# Setting the lattice parameter b of SnPb3S4 (Cmmm) by adjusting the share of Pb replaced by Hg

At what share of Pb replaced by Hg does SnPb3S4 (Cmmm) get a lattice parameter b of 11.5725 Å, within 0.0400 Å? Calculations with PBEsol in the unnamed code answer that. As for the grid, it covers 0, 33.3, 66.7 and 100 % and nothing in between, since no other settings could be run.

A first run at 0 % yields 11.7287 Å. With the first run at the end of the range already too high, the search could only move one way. Running 66.7 % gave 11.2346 Å. A straight line through the last two runs reaches the target at about 21 %. The nearest available setting is 33.3 %, which gives 11.5520 Å. Close enough: the result is within tolerance, and three runs were needed in total.